**Matching a target density across crystals that contain tellurium**

The goal is a density of 8.64 g/cm³, within 0.10 g/cm³, among 10 crystals that contain tellurium. We calculate candidates one by one with LDA in GPAW 26.7.0.

The following table gives the mean atomic mass, known in advance, for each candidate.

```
candidate	structure	mean atomic mass (u)
Ge4Te2SeS	C2/m	82.09
WMoTe2S2	Cm	99.85
InAuTe2	P-6m2	141.75
ZnCdTeSe	R3m	96.09
Pb2TeSe	P4/mmm	155.24
HgCdTe2	P4/mmm	142.05
Rb2TeCl6	Fm-3m	56.80
Zn8Cd2TeSe4S5	Pm	67.58
BaCuTeF	P4/nmm	86.87
MgHgTe2	P-4m2	120.02
```

Earlier results for crystals that contain tellurium suggest a rule of thumb. If the mean atomic mass is higher, the density is mostly higher as well, and this steers the search.

We start with Ge4Te2SeS, which gives 6.14 g/cm³.

We need a higher result, so we take InAuTe2, with a higher mean atomic mass of 141.75 u. The calculation gives 7.28 g/cm³.

The value falls short, and Pb2TeSe (mean atomic mass 155.24 u, which is higher) comes next, giving 8.60 g/cm³.

This crystal matches the target of 8.64 g/cm³, and the search ends.